### The band gap of InAlN2 (P3m1) versus the pressure, and where it meets the target

The question is at which pressure the band gap of InAlN2 (P3m1) reaches 1.930 eV, within 0.010 eV. I answered it with calculations using TASK in GPAW. All calculations start from structures already relaxed with PBEsol. Settings other than 0, 5, 10, 15 and 20 GPa could not be run, so only those values are covered.

First try: 15 GPa, which gives 2.095 eV.

Since the value is too high and a single point gives no direction, I tried 20 GPa next, which gives 2.133 eV.

On the other side, at 5 GPa, the result is 1.993 eV.

Drawing a straight line through the last two points puts the target near −1.8 GPa. At 0 GPa, the closest setting available, the result is 1.924 eV.

With that, the target is met within tolerance and no further runs are needed.